# Looking for the right volume per atom among crystals of four elements

Which of these 11 crystals of four elements has a volume per atom of 11.46 Å³, within 0.20 Å³? We find out by calculating volume per atom for one candidate after another with PBE+U in VASP 6.6.1. We start from the mean atomic mass of each candidate, which is already known:

| candidate | mean atomic mass (u) |
|---|---|
| RbDyCoO3 (C2/m) | 59.1 |
| Sr3LaFeO6 (R-3c) | 50.3 |
| SrVB3O7 (Cmme) | 23.6 |
| NaCr4TlO8 (Pmmn) | 40.2 |
| CsRb2MnF6 (P-1) | 47.3 |
| FeNiGe2O6 (C2/c) | 35.6 |
| SrLaVO4 (Aem2) | 48.8 |
| BaCrInF7 (C2/c) | 43.7 |
| V2Zn2Hg2O9 (P-3c1) | 51.9 |
| Cs2Ni3PbF12 (R-3m) | 48.7 |
| VCuAgO3 (Pnna) | 45.1 |

For crystals of four elements, a higher mean atomic mass has mostly gone with a larger volume per atom in earlier results, so that's a useful guide here.

We start with NaCr4TlO8, and its volume per atom comes out at 12.49 Å³. Too high. Next is FeNiGe2O6, whose mean atomic mass is lower at 35.6 u, and it gives 11.52 Å³. So this is the crystal we were looking for.